**Selection of a crystal by density of states near the Fermi level from films with (001) faces that contain cobalt**

We sought, among 10 films with (001) faces that contain cobalt, a crystal with a density of states near the Fermi level of 1.24 states/eV per atom to within 0.02 states/eV per atom. Candidates were calculated one after another with r2SCAN using the unnamed code. Earlier calculations provide the mean nearest-neighbour distance for all candidates, as summarised below.

| candidate | crystal structure | film | mean nearest-neighbour distance (Å) |
|---|---|---|---|
| Al2Co(001) | I4/mmm | 4.1 Å | 2.4913 |
| HfCo4Ge6(001) | I-42m | 4.3 Å | 2.3848 |
| Co2MoB4(001) | Immm | 12.3 Å | 1.9238 |
| CoNi3Si4(001) | – | 11 Å, Co at the surface | 2.2465 |
| CoNi2RuSi2Ge2(001) | – | 9 Å, Ru at the surface | 2.3470 |
| Co3Ni2Pt(001) | I4_1/amd | 15.8 Å | 2.4845 |
| Co2PtSi6(001) | Immm | 11.5 Å | 2.2894 |
| CoNiSi2(001) | P2_1 | 8.9 Å | 2.2887 |
| CoNi2IrSi2Ge2(001) | – | 9 Å, Ir at the surface | 2.3208 |
| CoNi2PtSi2Ge2(001) | – | 9 Å, Pt at the surface | 2.3546 |

Earlier results establish a tendency within films with (001) faces that contain cobalt: those with a larger mean nearest-neighbour distance mostly have a higher density of states near the Fermi level. The candidates were chosen with this in mind.

We began with CoNiSi2(001), for which the density of states near the Fermi level is 0.47 states/eV per atom. With the value below the target, the search moved to Al2Co(001), a crystal with a larger mean nearest-neighbour distance (2.4913 Å), which gives 1.24 states/eV per atom. With the tolerance met, this crystal is identified as the one sought.